We require a crystal, from 10 films with (001) faces, whose ionisation energy is 3.991 eV (tolerance 0.200 eV). Each candidate is calculated in turn with VASP 6.6.1 at the SCAN level. Relaxed structures from PBEsol served as the starting point for these calculations. The table below lists the band gap of every candidate, as obtained in earlier calculations.

<table>
<tr><th>candidate</th><th>crystal structure</th><th>film</th><th>band gap (eV)</th></tr>
<tr><td>Sc3Al2N5(001)</td><td>Immm</td><td>7.6 Å</td><td>0.66</td></tr>
<tr><td>Na2SO4(001)</td><td>Fddd</td><td>15.4 Å</td><td>5.57</td></tr>
<tr><td>LiBr(001)</td><td>rock salt</td><td>16.2 Å</td><td>5.83</td></tr>
<tr><td>YN(001)</td><td>–</td><td>15 Å, Y at the surface</td><td>0.52</td></tr>
<tr><td>PtP2(001)</td><td>Pa-3</td><td>5.7 Å</td><td>0.63</td></tr>
<tr><td>TaAlTeO3(001)</td><td>–</td><td>10 Å, Te at the surface</td><td>0.23</td></tr>
<tr><td>SnTe(001)</td><td>rock salt</td><td>9.4 Å</td><td>0.16</td></tr>
<tr><td>Ti3SeO5(001)</td><td>–</td><td>14 Å, Se at the surface</td><td>1.90</td></tr>
<tr><td>KF(001)</td><td>rock salt</td><td>10.6 Å</td><td>6.05</td></tr>
<tr><td>LaNbO4(001)</td><td>I4_1/a</td><td>11.5 Å</td><td>4.32</td></tr>
</table>

For films with (001) faces, previous results indicate that the ionisation energy is mostly higher where the band gap is larger. The choice of the next candidate follows this trend. Starting with TaAlTeO3(001), the ionisation energy comes out at 4.563 eV. Since the value is too high, the search moves to a smaller band gap and takes SnTe(001) (0.16 eV), which yields 4.041 eV. That identifies the crystal sought. The search is complete after two runs.